A crystal with an effective hole mass of 0.800 mₑ within 0.060 mₑ is sought among 12 crystals of three elements. The calculations, performed one candidate at a time, employ LDA in Quantum ESPRESSO. Prior to these calculations, all structures had been relaxed using rev-vdW-DF2.

Previously calculated values of the band gap are available for all candidates and are reported in the table that follows.

\begin{tabular}{lrr}
\hline
candidate & structure & band gap (eV) \\
\hline
GeSnO2 & Pmc2\_1 & 0.7 \\
B2PN & P-6m2 & 0.4 \\
W4Te7Se & P3m1 & 0.6 \\
GeSnSe2 & Pmc2\_1 & 0.5 \\
Y2Ge2O5 & P-3m1 & 0.6 \\
Ga2PBr & P-6m2 & 0.8 \\
CaPbCl4 & P4/nmm & 2.9 \\
Y2Ge2Te5 & P-3m1 & 0.8 \\
GePbO2 & P4/nmm & 1.2 \\
WMoSe4 & P-3m1 & 0.8 \\
HfCdCl6 & R-3m & 3.6 \\
PtBrCl & Cc & 0.6 \\
\hline
\end{tabular}

For crystals of three elements, prior data suggest that the band gap and the effective hole mass rise together: a larger band gap mostly coincides with a larger effective hole mass. This relation is used to guide the search.

The first candidate is GePbO2, with a calculated effective hole mass of 1.256 mₑ. The result being too high, the search proceeds to GeSnO2, whose band gap of 0.7 eV is smaller. It returns 0.570 mₑ. The value lies below the target. The next candidate, Ga2PBr, has a larger band gap of 0.8 eV and gives 0.815 mₑ. Accordingly, this is the crystal in question, and the search ends here.